Runs with PBE in VASP 6.6.1 determine at which pressure the minimum direct gap of GaN (wurtzite) equals 1.804 eV, within 0.020 eV. The search is limited to the settings 0, 2.5, 5, 7.5 and 10 GPa.

We start at 0 GPa and obtain 1.712 eV. The first run uses a setting at the end of the available range and gives a value that is too low. Only settings on one side remain, so the next run uses 2.5 GPa, which gives 1.807 eV.

This value falls within the tolerance, and the search concludes. An interpolation between the runs places a value of exactly 1.804 eV near 2.42 GPa.